Finding the biaxial strain in the (001) plane at which Y2TeO2 (I4/mmm) reaches a set minimum direct gap

Sought is the biaxial strain in the (001) plane that brings the minimum direct gap of Y2TeO2 (I4/mmm) to 2.681 eV, to within 0.010 eV, as calculated with r2SCAN in GPAW 26.7.0. Results can be obtained for -1, 0, +1 and +2 %, and for no other settings.

Starting at −1 %, the result is 2.837 eV. Result of the first run: too high, at an extreme setting. That leaves the settings on one side only. Next: +1 %, which gives 2.719 eV. The straight line through the last two points meets the target near +1.6 %. Next, then, is +2 %, with 2.648 eV. Neither +1 % nor +2 % gives a result within the tolerance, although the target of 2.681 eV lies between them and no setting exists in between. The nearer one is +2 %, which gives 2.648 eV. Interpolating linearly, the target would be reached at about +1.5 %.